Among 11 crystals that contain tantalum, we look for one with a minimum direct gap of 0.965 eV, to within 0.080 eV. Candidates are calculated one after another with PBE in GPAW 26.7.0.

Before the search, the mean nearest-neighbour distance of each candidate is known from previous calculations, as listed below.

```
candidate           mean nearest-neighbour distance (Å)
Ta2S5 (Pbam)                                      2.305
TaGaC2 (R3m)                                      2.033
ScTaSn2O6 (Pmm2)                                  2.007
NaLiTa2O6 (R32)                                   2.041
LaTaGe2O8 (I-4m2)                                 1.870
ScTaGe2O6 (Fm-3m)                                 2.159
TaPb2BiO6 (Fm-3m)                                 2.234
TaBiO4 (P-4m2)                                    2.140
Ta3NbO10 (Pmm2)                                   1.938
TaAlPb2O6 (P4/mmm)                                2.108
Ta2NbVO10 (Amm2)                                  1.822
```

For crystals that contain tantalum, earlier results link mean nearest-neighbour distance and minimum direct gap: where the mean nearest-neighbour distance is larger, the minimum direct gap is mostly smaller. This trend guides the choice.

The calculation for ScTaSn2O6, the first candidate, gives 2.102 eV. This is too high, so the next candidate has a larger mean nearest-neighbour distance: TaPb2BiO6, at 2.234 Å. It gives 0.989 eV. This crystal is the one sought, and the search ends.